This search targets a bulk modulus of 90 GPa, within 2 GPa, among 10 crystals that contain lead. Each candidate is calculated separately with EAM in LAMMPS.

The table lists the volume per atom for every candidate, taken from previous calculations.

| candidate | structure | volume per atom (Å³) |
|---|---|---|
| Ag3Pb | Fm-3m | 20.3 |
| Au3Pb | Cu3Au type | 20.1 |
| AlPb3 | Cu3Au type | 27.4 |
| Cu3Pb | R-3m | 15.2 |
| Cu2Pb | I4/mmm | 17.8 |
| AgPb | CsCl type | 23.1 |
| Ag3Pb | Cu3Au type | 20.3 |
| Al2Pb | CdI2 type | 22.7 |
| Al3Pb | Cu3Au type | 21.5 |
| MgPb3 | Cu3Au type | 27.9 |

Guided by earlier results for crystals that contain lead, in which the bulk modulus is mostly lower where the volume per atom is larger, the search proceeds accordingly. We start with AlPb3, which gives 54 GPa. Too low: the next candidate needs a smaller volume per atom. Al2Pb, at 22.7 Å³, yields 59 GPa. To raise the result, the search moves to a smaller volume per atom with Au3Pb (20.1 Å³), which gives 108 GPa. Drawing a straight line through the last two results suggests a volume per atom near 21.1 Å³. The nearest remaining candidate is Al3Pb (21.5 Å³), giving 56 GPa. The result falls short of the target. We turn to Ag3Pb (Fm-3m), whose volume per atom is smaller at 20.3 Å³, and obtain 90 GPa. The search concludes with this crystal, which matches the target.